The task is to find, among 12 sheets that contain bismuth, one with an interlayer binding energy of 0.4511 J/m² (within 0.0090 J/m²). Candidates are calculated one by one using PBE+D3(BJ) in GPAW 26.7.0.

We have the layer spacing for all candidates from earlier calculations. They are listed here.

\begin{tabular}{lrr}
\hline
candidate & form & layer spacing (Å) \\
\hline
Bi2Te2S & parallel, Te over S & 9.81 \\
BiSbTeSe2 & parallel, Se over Te & 9.64 \\
BiSbTe3 & parallel, Te over Sb & 10.43 \\
BiSbTe2S & turned 180°, Te over S & 9.88 \\
BiAsTeSe2 & turned 180°, Te over Bi & 9.67 \\
Bi2TeSe2 & turned 180°, Se over Se & 10.87 \\
MnBi2Te4 & parallel, Te over Bi & 13.81 \\
BiSbSe3 & turned 180°, Se over Bi & 9.61 \\
InBiPBr & turned 180°, Bi over In & 7.99 \\
ScBiTeSe2 & parallel, Te over Se & 10.46 \\
Bi2Se2S & parallel, Se over Se & 10.38 \\
Bi2Te3 & parallel, Te over a deeper Te & 10.16 \\
\hline
\end{tabular}

Among sheets that contain bismuth, a larger layer spacing has mostly gone with a lower interlayer binding energy in earlier results. That guides the choice here.

We start with MnBi2Te4 and get 0.3910 J/m². That is too low, so next is a crystal with a smaller layer spacing. This is ScBiTeSe2, at 10.46 Å, and it gives 0.2600 J/m². This time the layer spacing misled, and the result for ScBiTeSe2 moved away from the target. The search goes on. Since the result is too low, we turn to InBiPBr, which has a smaller layer spacing (7.99 Å). It gives 0.4555 J/m². This crystal meets the target, and we stop.